For WMo3Se8 (Pmm2), the formation energy is to be brought to -0.758 eV/atom within 0.020 eV/atom by choosing the share of Mo replaced by Hf. Runs use PBE+D3(BJ) in VASP 6.6.1. The available settings are 0, 33.3, 66.7 and 100 %, and no others.

At 100 %, the first calculation gives -0.946 eV/atom.

The first run used the setting at one end of the range, and its value was too low. Only settings on one side remain, so 66.7 % is next. It gives -0.794 eV/atom.

That moved towards the target without reaching it, so the next run goes further, to 33.3 %. It gives -0.707 eV/atom.

Closest result: 66.7 %, at -0.794 eV/atom. It is still outside the tolerance. The target of -0.758 eV/atom falls between the results for the neighbouring settings 33.3 % and 66.7 %, and a straight line between them reaches it at about 53 %. No setting fits.